We searched for the strain along [001] under uniaxial stress at which Sr3V2O7 (I4/mmm) had a density of 5.38 g/cm³, allowing a deviation of 0.01 g/cm³. All runs used PBEsol in VASP. We could only run calculations at -2, -1, 0, +1 and +2 %, so we limited the search to these settings.

At 0 %, the first calculation gave 5.44 g/cm³.

At this point the value was too high. We knew that stretching a crystal usually lowers its density, so we chose +1 % as the next setting, on the side that this pointed to. It gave 5.42 g/cm³.

A linear estimate from the last two runs put the target near +3.0 %. We used +2 %, the closest setting we could take, and obtained 5.38 g/cm³.

This met the target of 5.38 g/cm³ within the tolerance, so we stopped.